The question is which of 10 crystals that contain gallium reaches a minimum direct gap of 1.214 eV to within 0.060 eV. Candidates are calculated one after another with PBE+D3(BJ) in VASP. Before these calculations, all structures were relaxed with r2SCAN. Already available for all candidates is the mean atomic mass, tabulated below.

\begin{tabular}{lrr}
\hline
candidate & structure & mean atomic mass (u) \\
\hline
AlGa4As5 & Imm2 & 68.0 \\
AlGa2Sb2As & Imm2 & 80.8 \\
MgGa2O4 & Imma & 32.5 \\
Al4GaSb5 & R3m & 78.6 \\
GaAs & wurtzite & 72.3 \\
Ga2HgSe4 & I-4 & 93.7 \\
Al4GaP5 & Imm2 & 33.3 \\
KGaSe2 & I-42d & 66.7 \\
AlGaInAs3 & P3m1 & 72.7 \\
AlGa2As3 & Imm2 & 65.2 \\
\hline
\end{tabular}

The choice is guided by earlier results for crystals that contain gallium: in most of them, a higher mean atomic mass is accompanied by a smaller minimum direct gap. Candidate 1: AlGa2Sb2As. Result: 0.193 eV. Below target. Next: KGaSe2, lower mean atomic mass (66.7 u). Result: 1.813 eV. Estimate (straight line through the last two results): mean atomic mass about 71.9 u. Nearest remaining: GaAs (72.3 u). Result: 0.467 eV. A straight line through the last two results puts the target at a mean atomic mass of about 69.2 u. Of the remaining candidates, AlGa4As5 (68.0 u) comes nearest, and it gives 0.745 eV. After four runs, the search was stopped. The selection rule, applied to the data collected, places the required mean atomic mass between 66.7 u and 68.0 u. No untried candidate lies within these bounds. Nearest result: AlGa4As5, with 0.745 eV.